A search among films with (100) faces that contain oxygen for a chosen electron affinity

I searched 11 films with (100) faces that contain oxygen for an electron affinity of 1.96 eV, allowing 0.20 eV. The calculations were made with RPBE in GPAW 26.7.0, one candidate after another. The structures were not relaxed in these calculations but had been relaxed with PBEsol before. As a starting point, here are the band gaps of the candidates from earlier calculations.

```
candidate	crystal structure	film	band gap (eV)
Ga2O3(100)	–	12 Å, Ga at the surface	2.3
HfO2(100)	P4_2/nmc	5.3 Å	2.5
Zr3Se2O4(100)	–	8 Å, Se at the surface	1.9
AgIO4(100)	I-42m	7.8 Å	0.5
Li2GeO3(100)	Cmc2_1	9.6 Å	3.9
AlGa3O6(100)	–	12 Å, Al at the surface	2.6
Al3InO6(100)	–	12 Å, In at the surface	3.2
GeSnO4(100)	Cmmm	9.7 Å	0.6
TaNO(100)	C2/m	6.2 Å	2.3
ZrO2(100)	P4_2/nmc	9.0 Å	2.9
Al3GaO6(100)	–	12 Å, Ga at the surface	3.8
```

Among films with (100) faces that contain oxygen, a larger band gap has mostly gone together with a smaller electron affinity in earlier results, and this guided the search.

Starting with Al3InO6(100), I obtained an electron affinity of 3.11 eV. Since this exceeds the target, I turned to a crystal with a larger band gap, namely Li2GeO3(100) (3.9 eV), and obtained 2.14 eV. This crystal is therefore the one sought, found after two runs.